To find where the density of states near the Fermi level of ZnCu2PbSe4 (I-4) equals 0.224 states/eV per atom within 0.004 states/eV per atom, we vary the pressure and calculate each setting with optB88-vdW in VASP. All crystal structures are relaxed beforehand with r2SCAN. We compute this quantity only at 0, 2, 4 and 6 GPa.

The search begins at 0 GPa, which yields 0.309 states/eV per atom.

The search starts at one end of the range, where the value turns out too high. The remaining settings all lie on one side, and the run with 2 GPa returns 0.273 states/eV per atom.

A straight line through the last two runs reaches the target at about 4.7 GPa. The nearest available setting, 4 GPa, gives 0.245 states/eV per atom.

Drawing a straight line through the two latest results places the target at about 5.5 GPa. At the nearest setting, 6 GPa, we find 0.222 states/eV per atom.

With this value inside the tolerance around the target of 0.224 states/eV per atom, the search concludes.